# Which biaxial strain in the (001) plane gives La2ScAlO6 (I4/m) the band gap we want?

For La2ScAlO6 (I4/m), which biaxial strain in the (001) plane gives a band gap of 4.04 eV, within 0.02 eV? I find out by running r2SCAN calculations in VASP 6.6.1. Keep in mind that the calculations cover just 0, +1, +2 and +3 %. Values in between were not computed.

Starting at +3 %, I obtain 4.21 eV. Too high on the first run, at a setting that cannot be pushed further: so the remaining candidates all lie on one side. The next run uses +1 % and gives 4.10 eV. I fit a straight line to the last two runs and read off about −0.1 %. The run at 0 %, the nearest available setting, gives 4.00 eV. The search ends without a match. The target of 4.04 eV lies between the results for 0 % and +1 %, which are neighbours, yet both miss the tolerance. I report 0 % as the closest, with 4.00 eV. Interpolating linearly between the two gives about +0.4 %.